The aim is to find which of 10 crystals that contain sodium has a band gap of 1.3 eV within 0.1 eV. Calculations with LDA in SIESTA 5.4.2 treat the candidates one after the other. The geometries stem from an earlier relaxation at the PBE level.

The following table gives the known mean atomic mass of each candidate.

| candidate | mean atomic mass (u) |
|---|---|
| NaCrSe2 (R-3m) | 58.23 |
| Na2Li2B2O5 (P1) | 14.68 |
| NaLiS2 (P3m1) | 23.51 |
| Na2In2GeS6 (Cc) | 49.15 |
| NaLiTaNbO6 (R3) | 39.98 |
| Na2TaNbO6 (R3) | 41.58 |
| NaY2Zn8In (Pmm2) | 69.89 |
| Na7LiB4O10 (P1) | 16.87 |
| K2NaScF6 (P4/mmm) | 26.01 |
| NaHO (P2_1/m) | 13.33 |

The choice of candidates follows a trend seen in earlier results for crystals that contain sodium. In these, a higher mean atomic mass usually comes with a smaller band gap.

1. K2NaScF6 comes first, with a calculated band gap of 4.8 eV.
2. To bring the value down, we move to NaY2Zn8In, which has a higher mean atomic mass (69.89 u). Its result is 0.0 eV.
3. A straight line through the last two results puts the target at a mean atomic mass of about 58.01 u. Of the remaining candidates, NaCrSe2 comes closest (58.23 u) and gives 0.6 eV.
4. From a straight line through the two most recent results, the target corresponds to a mean atomic mass of about 44.63 u. The closest remaining crystal is Na2TaNbO6 (41.58 u), with a result of 2.5 eV.
5. A linear estimate from the last two results places the target near a mean atomic mass of 52.10 u. The nearest remaining candidate, Na2In2GeS6 with 49.15 u, yields 2.1 eV.

The search ends here without a match. Taken together with the rule that guides the search, the results so far place the wanted crystal at a mean atomic mass between 49.15 u and 58.23 u, yet none of the untried candidates lies in that range. The closest result is that of NaCrSe2, with 0.6 eV.